This search looks for the number of layers at which the ionisation energy of SnSe2 (CdI2 type) equals 6.393 eV within 0.006 eV. Each run is an HSE06@PBE calculation in GPAW. Before these calculations, I relaxed the crystal structures with PBE+D3(BJ). Calculations can be run at 1, 2, 3 and 4 layers, but not at values in between or beyond these.

At 3 layers, the first calculation yields 6.334 eV. Too low so far. I need a second point to see the direction, and the run at 4 layers gives 6.274 eV. Since the result moved away from the target, I go the other way, to 2 layers, and get 6.366 eV. The direction was right, but the step fell short, so the next run is at 1 layer. It yields 6.391 eV. With that, the target is met and no further runs are needed.